# Finding the strain along [11-20] under uniaxial stress that gives GaSe (P-6m2) a chosen band gap

Goal of this search: a band gap of 0.79 eV for GaSe (P-6m2), with a tolerance of 0.02 eV. The setting varied is strain along [11-20] under uniaxial stress. Calculations use PBE+D3(BJ) in VASP 6.6.1. Only a limited set of settings is available. It consists of -1.2, 0, +1.2 and +2.4 %.

First try: +1.2 %. This gives 0.67 eV. The result is too low. One run says nothing about direction. So -1.2 % is tried. The result is 0.89 eV. Next comes a linear estimate. The last two runs point to about -0.1 %. At 0 %, the closest setting, the result is 0.78 eV. This is within the tolerance. The search ends.